Among 12 crystals that contain sulfur, you look for a band gap of 0.998 eV, with a tolerance of 0.040 eV. The calculations run one by one in CP2K 2026.2 with PBE+D3. All calculations use geometries relaxed beforehand with PBE+D3(BJ). Here is the known mean atomic mass of each candidate.

| candidate | structure | mean atomic mass (u) |
|---|---|---|
| SnSeS | Cm | 76.6 |
| Au2SO4 | Fddd | 70.0 |
| Ga3InS4 | P3m1 | 56.5 |
| In2S3 | P-3m1 | 65.2 |
| In6Se5S | Cm | 93.0 |
| Sb4Te3S3 | Cm | 96.6 |
| In6Te2Se3S | Cm | 101.1 |
| Ga4Te3SeS2 | Cm | 80.5 |
| Al2In4Se3S3 | Cm | 70.5 |
| SnS2 | P6_3mc | 60.9 |
| BiSb3TeSe4S | Cm | 105.0 |
| Sn2SeS3 | Pm | 68.8 |

We pick candidates with a simple rule that holds for crystals that contain sulfur: a higher mean atomic mass usually comes with a smaller band gap.

For Sn2SeS3, the first candidate, you obtain 0.919 eV. That is too low, so the next candidate has a lower mean atomic mass: SnS2, with 60.9 u. It gives 0.997 eV. That matches the target of 0.998 eV, and the search ends after two runs.